Choosing the thickness of a film with (100) faces to tune the density of states near the Fermi level of PdSe2 (Pbca)

Question: which thickness of a film with (100) faces gives PdSe2 (Pbca) a density of states near the Fermi level of 0.467 states/eV per atom, to within 0.020 states/eV per atom? Runs with Quantum ESPRESSO at the PBE level settle it. Runs are available only at 6.3, 9.5, 12.6 and 15.8 Å.

The first run, at 6.3 Å, gives 0.255 states/eV per atom. Since the first run was already at an end of the range and came out too low, all remaining settings lie on one side. 9.5 Å is next and gives 0.423 states/eV per atom. The last step went the right way but not far enough, so the next run is at 12.6 Å. It gives 0.473 states/eV per atom. The target, 0.467 states/eV per atom, is met within tolerance, and the search ends.

The table lists every run above in order.

```
thickness (Å)  DOS within 0.2 eV of the Fermi level (states/eV per atom)
6.3                                                                0.255
9.5                                                                0.423
12.6                                                               0.473
```